# Selecting aluminium-doped crystals by their substitution energy: a worked example

We search 15 aluminium-doped crystals for one with a substitution energy of 1.2 eV, within 0.2 eV. One candidate at a time is calculated with HSE06 in the unnamed code.

From earlier calculations, the change in volume per atom of every candidate is already known:

```
candidate    crystal structure                      defect  change in volume (%)
CoPtO2                    R-3m  Al-doped, cell of 28 atoms                -0.531
Hf5Ge3                P6_3/mcm  Al-doped, cell of 32 atoms                 0.387
Cd2SnO4                   Pbam  Al-doped, cell of 28 atoms                -2.595
W                          bcc  Al-doped, cell of 32 atoms                -0.290
HfB2                    P6/mmm  Al-doped, cell of 54 atoms                 2.101
InCuTe2                  I-42d  Al-doped, cell of 32 atoms                -1.213
CuSn                 NiAs type  Al-doped, cell of 32 atoms                -1.421
HfPbO3                     R3c  Al-doped, cell of 30 atoms                -5.590
ZrB2                    P6/mmm  Al-doped, cell of 24 atoms                 4.638
MoSi2                   I4/mmm  Al-doped, cell of 27 atoms                 0.570
InCuSiSe4                  I-4  Al-doped, cell of 35 atoms                 0.066
Y5Si3                 P6_3/mcm  Al-doped, cell of 32 atoms                 1.049
Ba3Zn2Au2P4              P-3m1  Al-doped, cell of 44 atoms                 0.071
InTe                 rock salt  Al-doped, cell of 32 atoms                -0.779
NbN                  NiAs type  Al-doped, cell of 36 atoms                -0.743
```

Earlier results for aluminium-doped crystals show that those with a larger change in volume per atom mostly have a higher substitution energy. This rule guides the choice of the next candidate.

Starting with Al-doped W, we obtain 0.0 eV. The result is below the target. The next choice is a crystal with a larger change in volume per atom: Al-doped Y5Si3, at 1.049 %. It gives 1.2 eV. This result is within the tolerance, so this is the crystal being sought.